This search finds the pressure for which the lattice parameter a of LiScAg2Cl6 (Fm-3m) equals 9.6013 Å within 0.0200 Å. Calculations: r2SCAN, VASP 6.6.1. We can only run the calculations at 0, 1.5, 3, 4.5 and 6 GPa.

A first calculation at 4.5 GPa returns 9.4036 Å.
The current value is too low, and pressure usually shortens the lattice parameters. We therefore try 3 GPa and get 9.4927 Å.
From the last two runs, a straight line hits the target at roughly 1.2 GPa. At 1.5 GPa, the closest setting, the result is 9.5952 Å.
This lies within the tolerance of the target. The search took three runs.